# Choosing the shear strain between [001] and [110] to tune the mean nearest-neighbour distance of ZnTe (zinc blende)

We searched for the shear strain between [001] and [110] that brings the mean nearest-neighbour distance of ZnTe (zinc blende) to 2.626 Å within 0.001 Å, using PBEsol+U in the unnamed code. The calculations are limited to 0, +1.5, +3 and +4.5 %.

First result: 2.632 Å, at 0 %. With the first run at an extreme setting and its value too high, the search can only continue to one side. +3 % gives 2.621 Å. From a straight line through the last two runs, the estimate is +1.6 %. The run at +1.5 %, nearest to it, gives 2.626 Å. The target, 2.626 Å, is met within tolerance, and the search ends.